Which of 13 crystals that contain gallium has a band gap of 0.473 eV, within 0.100 eV? The band gap is calculated with PW91 in GPAW for one candidate at a time. Before these calculations, the structures were relaxed with another method, PBE.

Listed below is the mean atomic mass of every candidate, which is known in advance.

```
candidate,structure,mean atomic mass (u)
AlGa2As3,Cm,65.2
GaAlN2,Pca2_1,31.2
AlGaO3,Cm,28.9
Al2GaInO6,R3,33.5
GaAlSb2,P-4m2,85.1
Ga2Cu,CdI2 type,67.7
Ga4AsPN2,P3m1,51.6
AlGaSbAs,P3m1,73.3
AlGa2InP4,Cm,50.6
NaGaO2,P6_3/mmc,31.2
GaCuW2O8,P2,52.4
Ga2AsP,Pmc2_1,61.3
Li4GaAu2Pb,R3m,87.3
```

Since earlier results for crystals that contain gallium show a higher mean atomic mass mostly going with a smaller band gap, the candidates are chosen accordingly.

The search starts with AlGa2InP4, which gives 1.016 eV.

Since the result is too high, the next candidate has a higher mean atomic mass. This is AlGa2As3, at 65.2 u, and it gives 0.499 eV.

The crystal thus meets the target within the tolerance, and the search ended.